At what biaxial strain in the (0001) plane does Ru4Si3Ge (R3) reach a density of 8.723 g/cm³, within 0.020 g/cm³? I worked it out with PBEsol calculations in the unnamed code. Keep in mind that I can only compute at -2, -1, 0, +1 and +2 %.

At 0 % the first calculation gives 8.829 g/cm³.

The current value is too high. I went to +1 % because stretching a crystal usually lowers its density, and that run returned 8.710 g/cm³. Since this is within the tolerance, I ended the search here.